Searching crystals of space group P3m1 that contain carbon for a crystal with a given formation energy

We search 14 crystals of space group P3m1 that contain carbon for one with a formation energy of 0.37 eV/atom, within 0.02 eV/atom, and calculate the formation energy with PET-OMAD-S+D3(BJ) in UPET for one candidate at a time. For each candidate, the volume per atom is already known from earlier calculations:

| candidate | volume per atom (Å³) |
|---|---|
| SiC | 10.2 |
| Si2GeC3 | 10.7 |
| HfSi5C6 | 11.0 |
| Si5SnC6 | 11.0 |
| Si5PbC6 | 11.3 |
| Si5GeC6 | 10.4 |
| SiSnC2 | 12.8 |
| Si4SnC5 | 11.2 |
| HfSiC2 | 12.8 |
| Si2SnC3 | 11.9 |
| Si2PbC3 | 12.5 |
| TiSi3C4 | 10.8 |
| HfTiSi4C6 | 11.4 |
| Hf2Si3C5 | 12.2 |

Among crystals of space group P3m1 that contain carbon, a larger volume per atom mostly goes with a higher formation energy, according to earlier results. The search uses this to pick candidates.

Our first calculation, for Si5GeC6, yields a formation energy of -0.20 eV/atom. The result is too low, so we move to a crystal with a larger volume per atom: SiSnC2, with 12.8 Å³. It gives 0.36 eV/atom. This crystal is the one the search looks for, so it ends here.